### Tuning the density of C (diamond) by pressure

Calculations (PBE, ABINIT) are used to find at which pressure the density of C (diamond) equals 3.544 g/cm³, to within 0.006 g/cm³. Runs are possible only at the following settings: 0, 4, 8, 12 and 16 GPa.

A first run at 0 GPa gives 3.499 g/cm³. The value so far is too low. Since pressure raises the density, the next setting was taken on the side this indicates: 8 GPa, which gave 3.562 g/cm³. The linear estimate is about 5.7 GPa. Nearest setting: 4 GPa. Result: 3.531 g/cm³. No available setting reaches 3.544 g/cm³ within the tolerance. The target falls between the results at 4 GPa and 8 GPa, two neighbouring settings. Of these, 4 GPa is closer, with 3.531 g/cm³. A linear estimate between the two results places the target at about 5.7 GPa.